The question is which of 11 crystals of three elements has a mean nearest-neighbour distance of 2.6057 Å, within 0.0300 Å. I calculated the mean nearest-neighbour distance for one candidate at a time, with PBEsol in the unnamed plane-wave code. For all candidates, the mean atomic mass is known beforehand:

| candidate | structure | mean atomic mass (u) |
|---|---|---|
| Ti2CN | C2/m | 30.44 |
| NaZnGe | P4/nmm | 53.67 |
| MgHg3Te4 | P-43m | 142.06 |
| BaMgSi3 | I-4m2 | 49.18 |
| InPS4 | I-4 | 45.67 |
| AgPd2Sn | P4/mmm | 109.86 |
| Pd2TeSe | P-6m2 | 104.85 |
| VMoC | P2/m | 52.97 |
| Sc3RuC4 | Immm | 35.50 |
| TaNbP2 | Imm2 | 83.95 |
| W3Si5Ge | Fmm2 | 84.95 |

Earlier results tell us something about crystals of three elements. When the mean atomic mass is higher, the mean nearest-neighbour distance is mostly larger too. I relied on that.

1. I started with VMoC, which gives 2.0419 Å.
2. The result is below the target. I moved to a crystal with a higher mean atomic mass, AgPd2Sn with 109.86 u. It comes out at 2.7866 Å.
3. The linear estimate from the last two results points to a mean atomic mass near 96.04 u. The closest remaining candidate is Pd2TeSe, with 104.85 u. Its result is 2.6979 Å.
4. Too high, so I picked W3Si5Ge, whose mean atomic mass is lower at 84.95 u. Its result is 2.5925 Å.

This is the one. The search among the crystals stops here.